Which of 9 crystals that contain lead has an effective electron mass of 0.38 mₑ, within 0.02 mₑ? The effective electron mass is calculated with PBEsol+D3 in SIESTA 5.4.2, one candidate at a time.

We begin from earlier calculations, which give the following band gap for the candidates.

| candidate | band gap (eV) |
|---|---|
| Cd2PbS3 (I-4m2) | 1.3 |
| Cs2PbO3 (Cmc2_1) | 1.5 |
| KPbF3 (cubic perovskite) | 2.7 |
| MgPb3I8 (P2/m) | 2.4 |
| SiPbCS (R3m) | 0.5 |
| CdPbI4 (P3m1) | 1.8 |
| CaPb2O5 (C2/c) | 0.4 |
| Mg3PbF8 (Pm-3m) | 4.1 |
| ZnPbI4 (P3m1) | 1.4 |

Earlier results for crystals that contain lead show that those with a larger band gap mostly have a larger effective electron mass. This guides the choice.

Our first choice is CdPbI4, and its effective electron mass is 0.43 mₑ.

This is too high, so the next candidate should have a smaller band gap: Cs2PbO3, with 1.5 eV. It gives 0.46 mₑ.

This runs against the rule of thumb: Cs2PbO3 takes us further from the target. Other factors besides the band gap play a part, so the search goes on. Since the value is too high, we choose Cd2PbS3, whose band gap is smaller, at 1.3 eV. Its result is 0.28 mₑ.

The result is below the target. We therefore turn to a crystal with a larger band gap, namely ZnPbI4 (1.4 eV), and obtain 0.40 mₑ.

No further crystals need to be checked, since this one is within the tolerance of the target.